Here the question is at which biaxial strain in the (001) plane the mean nearest-neighbour distance of Al2GaBP4 (Pm) comes to 2.207 Å (within 0.001 Å). Calculations with PBE in VASP provide the answer. Runs are available at -2, -1, 0, +1 and +2 % and at no other settings.

Beginning at 0 %, we find 2.200 Å. The value so far is too low. Since stretching a crystal usually moves its atoms apart, the next run moved to +2 %, which gave 2.214 Å.

From a straight line through the last pair of results, the target should be reached near +1.0 %. The nearest setting available to us is +1 %, and it yields 2.207 Å. That result lies within the tolerance, and no further runs were needed. The search took three runs in total.